Which of 14 crystals that contain phosphorus has a minimum direct gap of 2.2 eV, within 0.1 eV? The minimum direct gap is calculated for one candidate at a time with PBE in Elk. Structure relaxation had been done beforehand with PBEsol.

The candidates and their known mean atomic masses:

\begin{tabular}{lr}
\hline
candidate & mean atomic mass (u) \\
\hline
In3AsP2 (I-4m2) & 80 \\
LaAlP2 (P3m1) & 57 \\
Na3PS4 (I-43m) & 29 \\
Al3As2P (P3m1) & 44 \\
AlIn2SbP2 (Imm2) & 73 \\
Al3As2P (I-4m2) & 44 \\
In3AsP2 (P3m1) & 80 \\
BP (zinc blende) & 21 \\
AlGa2As2P (I-4m2) & 58 \\
AlGa2SbP2 (Imm2) & 58 \\
GaBP2 (R3m) & 36 \\
BaCdPF (P4/nmm) & 75 \\
AlIn2P3 (I-4m2) & 58 \\
LuAlP2 (P3m1) & 66 \\
\hline
\end{tabular}

Earlier results for crystals that contain phosphorus show that those with a higher mean atomic mass mostly have a smaller minimum direct gap. This guides the choice.

AlGa2As2P is calculated first and gives 1.3 eV. This is too low, so the next candidate has a lower mean atomic mass: GaBP2, at 36 u. It gives 1.2 eV. The rule of thumb fails for GaBP2, whose result is further from the target. Since the mean atomic mass does not tell the whole story, the search continues. To raise the value, the next choice has a lower mean atomic mass: BP, with 21 u, giving 3.4 eV. A linear estimate from the last two results places the target near a mean atomic mass of 29 u. The closest candidate left is Na3PS4, at 29 u, which yields 2.2 eV. Na3PS4 meets the target with 2.2 eV, after four runs.